The aim is to find, among 12 crystals of space group I4/mmm that contain arsenic, a crystal with an elastic constant C12 of 118.57 GPa, allowing 4.00 GPa. Calculations with PBEsol in the unnamed plane-wave code are done for one candidate after another.

The formation energy of every candidate is already known from earlier calculations and is collected below.

<table>
<tr><th>candidate</th><th>formation energy (eV/atom)</th></tr>
<tr><td>Ba2Ca3As2O2</td><td>-1.83</td></tr>
<tr><td>TaAs2</td><td>-0.32</td></tr>
<tr><td>Sc2Ga2As3N</td><td>-0.65</td></tr>
<tr><td>ZrPd7As2</td><td>-0.56</td></tr>
<tr><td>YSc2InAs4</td><td>-1.00</td></tr>
<tr><td>LaFe2As2</td><td>-0.74</td></tr>
<tr><td>ScPd7As2</td><td>-0.60</td></tr>
<tr><td>SrVAs2</td><td>-0.72</td></tr>
<tr><td>Ba8As4H2O</td><td>-1.20</td></tr>
<tr><td>Ca4As2O</td><td>-1.76</td></tr>
<tr><td>WAs2</td><td>0.18</td></tr>
<tr><td>Sc2Al2As3N</td><td>-0.84</td></tr>
</table>

For crystals of space group I4/mmm that contain arsenic, earlier results indicate that the elastic constant C12 is mostly higher where the formation energy is higher. This relation helps in choosing which candidate to try. The search starts with Sc2Ga2As3N, whose elastic constant C12 is found to be 52.90 GPa. Since the value is too low, we move to a crystal with a higher formation energy, namely TaAs2 at -0.32 eV/atom. Its result is 121.25 GPa. This crystal is therefore the one being looked for, and the search stops.